This search addresses the biaxial strain in the (001) plane at which TiWSi4 (Amm2) attains a volume per atom of 14.047 Å³ (tolerance 0.020 Å³), using VASP at the PBE level. Only the settings -0.8, 0, +0.8 and +1.6 % were accessible to the calculations.

A value of 14.168 Å³ results from the initial calculation at 0 %.

The current value was too high. Given that stretching a crystal usually gives it more volume, a run at -0.8 % was carried out, and 14.047 Å³ was found. The result falls within the tolerance, and the search was terminated at this point.